A band gap of 3.988 eV, within 0.200 eV, is sought among 13 crystals that contain aluminium, calculating the candidates one by one with BLYP in VASP 6.6.1. All structures used here had previously been relaxed with PBEsol. The mean atomic mass of each candidate is already known and is listed below.

```
candidate	mean atomic mass (u)
Al5AsP4 (R3m)	33.4
TiCrAlC (P3m1)	34.7
Ti2AlRu (P4/mmm)	55.9
Sc3AlO6 (R3)	25.8
AlW3 (R-3m)	144.6
Lu4ScAl2GaO12 (R3)	53.0
Y3AlO6 (R3)	39.0
Zn2Al3GaO8 (R-3m)	29.2
AlGa3O6 (R3)	33.2
AlIn3O6 (R3)	46.7
AlIn3N4 (Pm)	53.4
Al5Rh (R-3c)	39.6
Ga3AlN4 (Pm)	36.5
```

In crystals that contain aluminium, as earlier results show, the band gap mostly falls as the mean atomic mass rises, being smaller where the mean atomic mass is higher, and the choice follows this.

1. The first candidate is AlIn3N4, with a band gap of 0.525 eV.
2. The result is too low, which points to a lower mean atomic mass. The next candidate is therefore Sc3AlO6, with a mean atomic mass of 25.8 u, and it gives 4.433 eV.
3. A linear estimate from the last two results places the target near a mean atomic mass of 28.9 u. The closest remaining candidate is Zn2Al3GaO8 (29.2 u), which gives 3.820 eV.

This is the crystal in question, and no further candidates need be examined.